Aim: among 14 crystals that contain magnesium, find one with a band gap of 1.52 eV, within 0.08 eV. Candidates are calculated one by one with LDA in CP2K. The mean atomic mass is already known for each candidate:

| candidate | structure | mean atomic mass (u) |
|---|---|---|
| MgSe | rock salt | 51.64 |
| Mg5ZnSe6 | R3 | 55.06 |
| Mg3Cd5Te6Se2 | R3m | 97.41 |
| MgS2 | Pa-3 | 29.48 |
| MgCdTeSe | Pmm2 | 85.82 |
| MgSnO3 | R32 | 38.20 |
| MgCdSeS | Cm | 61.94 |
| La2MgTiO6 | P2_1/c | 44.60 |
| MgTiGe2Te5 | P3m1 | 95.05 |
| Mg2NCl | R-3m | 24.52 |
| MgCd2S3 | Imm2 | 57.55 |
| MgAg2GeSe4 | I-4 | 78.57 |
| Mg5Te2Se2S | Imm2 | 56.67 |
| Mg2CdSn5Se8 | Pm | 86.65 |

Guide for the search: in crystals that contain magnesium, earlier results pair a higher mean atomic mass mostly with a smaller band gap.

Starting with MgS2, the band gap comes out as 2.24 eV. A higher mean atomic mass should lower the result. Candidate La2MgTiO6 (44.60 u) gives 3.37 eV. Against the rule of thumb, La2MgTiO6 lands further from the target. The mean atomic mass alone does not decide the result. A higher mean atomic mass should lower the result. Candidate Mg2CdSn5Se8 (86.65 u) gives 0.52 eV. Linear estimate from the last two results: mean atomic mass about 71.90 u. Closest remaining candidate MgAg2GeSe4 (78.57 u) gives 0.34 eV. Contrary to the expected trend, MgAg2GeSe4 ends up further from the target. The mean atomic mass does not account for everything. Since the value is below the target, MgSe follows, with its lower mean atomic mass of 51.64 u. It gives 1.54 eV. The target was 1.52 eV, and this crystal meets it. Search stopped after five runs.